The aim here is to find at which strain along [001] under uniaxial stress the mean nearest-neighbour distance of IrWO6 (P4/mmm) comes to 1.8987 Å, within 0.0020 Å. I answer this with PET-OMat-S calculations in UPET 0.3.1. Calculations can be carried out only at the following settings: -2.4, -1.2, 0, +1.2 and +2.4 %.

My first run used +2.4 % and gave a value of 1.9207 Å. The value obtained so far was too high. Since stretching a crystal usually moves its atoms apart, I chose 0 % as the next setting, which gave 1.9090 Å. The last two runs, joined by a straight line, point to about −2.1 %. At −2.4 %, the closest available setting, I obtained 1.8877 Å. A linear estimate from the last two runs places the target near −1.2 %. I therefore ran at −1.2 %, the closest setting available, and obtained 1.8984 Å. This lies within the tolerance around the target of 1.8987 Å, so I ended the search after four runs.